**Searching films that contain tellurium for a chosen ionisation energy**

Here we have 15 films that contain tellurium. We want one whose ionisation energy is 5.83 eV, give or take 0.05 eV. The runs use HSE06 in VASP, one candidate at a time. The crystal structures were relaxed beforehand with PBE. For each candidate, earlier calculations provide the band gap. The following table collects them.

```
candidate,crystal structure,film,band gap (eV)
Ca2TeSe(11-20),R-3m,4.4 Å,3.130
ZnTe(11-20),wurtzite,10.9 Å,2.691
Sn3Te2Se(11-20),P-3m1,8.9 Å,1.007
SnPb4Te4Se(100),Imm2,9.1 Å,1.165
Ge2SnTe2Se(11-20),P3m1,4.2 Å,1.287
HgZnTe2(11-20),P3m1,9.0 Å,1.876
MgPbTeSe(11-20),R3m,6.4 Å,1.295
MgCdTe2(11-20),R3m,7.0 Å,2.624
GeSn2Te2Se(11-20),P3m1,4.3 Å,1.389
Zn4CdTe2S3(11-20),R3m,8.3 Å,2.565
GeTe(11-20),R3m,6.3 Å,1.003
Al2TeC(11-20),–,"7 Å, Te at the surface",1.500
Na2Au2TeSe(010),Amm2,9.3 Å,2.854
BeTe(11-20),wurtzite,12.0 Å,3.033
Pb5TeS4(010),C2/m,6.5 Å,0.716
```

Among films that contain tellurium, a larger band gap mostly goes with a higher ionisation energy. Earlier results show this. It guides our choice.

We begin with Sn3Te2Se(11-20) and obtain 4.85 eV. This is too low. So we pick a crystal with a larger band gap: Na2Au2TeSe(010), with 2.854 eV. It gives 5.77 eV. A linear estimate through the two most recent results gives a band gap of about 2.974 eV. Of the candidates still available, BeTe(11-20) lies nearest at 3.033 eV, and its result is 5.84 eV. So this is the crystal we were looking for.